### Finding the strain along [1-100] under uniaxial stress that gives GeO2 (P3_121) a chosen uniaxial stress

The task is to find the strain along [1-100] under uniaxial stress at which GeO2 (P3_121) has a uniaxial stress of 0.392 GPa. A result within 0.070 GPa counts. We use PBEsol in the unnamed plane-wave code. We can only run the calculation at a fixed set of settings. These are -1.6, -0.8, +0.8 and +1.6 %.

We begin with a run at +1.6 %. It returns 0.702 GPa. So far the value is too high. Since more stretching needs more tensile stress, the search moves to +0.8 %. That run gives 0.357 GPa. This is within the tolerance, and the search ends. In total we made two runs.